Calculations with LDA+U in SIESTA are used to determine the pressure at which the lattice parameter c of Ti2SnPbO6 (P4/mmm) comes to 7.7414 Å, within a tolerance of 0.0070 Å. The settings available for the runs are limited to 0, 3, 6 and 12 GPa.

The search opens with a run at 0 GPa, and the result is 7.8113 Å. The result up to this point is too high. It is known that pressure usually shortens the lattice parameters, so the setting has to be shifted accordingly, and with 6 GPa the calculation gives 7.7386 Å. With this result inside the tolerance, the search stops, having taken two runs in total. The runs, interpolated, put the setting for exactly 7.7414 Å at approximately 5.77 GPa.